For ZrFe2 (cubic Laves), the task is to find the biaxial strain in the (001) plane at which the density comes to 8.262 g/cm³, give or take 0.007 g/cm³. The runs were done with EAM in LAMMPS. One thing to be aware of is that the setting cannot be varied freely. Runs are possible at -1.5, -1, -0.5 and 0 % and at no other values.

A first run at 0 % gives 8.214 g/cm³.
The current result is too low, and stretching a crystal usually lowers its density. Putting those two together, the next setting to try was -0.5 %. It gave 8.259 g/cm³.
That is within the tolerance, so the search stops here.